The question for this entry: at which share of Te replaced by Bi does the distance to the site's neighbours of ZnCdTe2 (P-4m2) reach 2.726 Å, within 0.002 Å? We answer it with PBEsol calculations in GPAW 26.7.0. Only 0, 6.25, 12.5 and 25 % are available as settings for a run.

The first run, at 6.25 %, gives 2.723 Å. Too low, but one point says nothing about the direction. A second run at 0 % gives 2.714 Å. We moved in the wrong direction. The next run is at 12.5 %, on the other side, and gives 2.732 Å. We stop here with no setting that works. The results for 6.25 % and 12.5 % lie on either side of 2.726 Å, and these two settings are next to each other, so there is nothing in between to try. Neither is within the tolerance. The closest is 6.25 %, giving 2.723 Å, and a straight line between the two results crosses the target at about 8.3 %.